Which share of Ge replaced by C gives Ge (P6_3/mmc) a volume per atom of 22.6 Å³, to within 0.9 Å³? We find out by calculating with r2SCAN in GPAW 26.7.0. The settings we can actually compute are 0, 25, 62.5, 87.5 and 100 %, and that is the full list.

We start at 62.5 % and get 10.4 Å³. We need a higher value but can't tell the direction from one run, so we check 25 %. It gives 17.0 Å³. That step goes the right way but not far enough, so we push on to 0 %, which gives 22.9 Å³. That is within the tolerance, so we stop here after three runs. Reading between the runs, we'd reach exactly 22.6 Å³ at about 1.3 %.